### Determination of the biaxial strain in the (001) plane at which Ag3Sn (Pmmn) reaches a specified strain normal to the plane

The aim is to determine the biaxial strain in the (001) plane for which Ag3Sn (Pmmn) attains a strain normal to the plane of 2.20 %, within a tolerance of 0.20 %. The calculations are carried out in UPET with PET-OMAD-S. Calculations are available only at the following settings: -1.6, -0.8, +0.8 and +1.6 %.

Starting at +0.8 %, the value obtained is -1.10 %. So far the result is too low. It is known that a crystal that is stretched in a plane usually gets thinner across it. The search therefore moves to -1.6 %, which yields 2.07 %. This lies within the tolerance around the target of 2.20 %, and the search ends after two runs.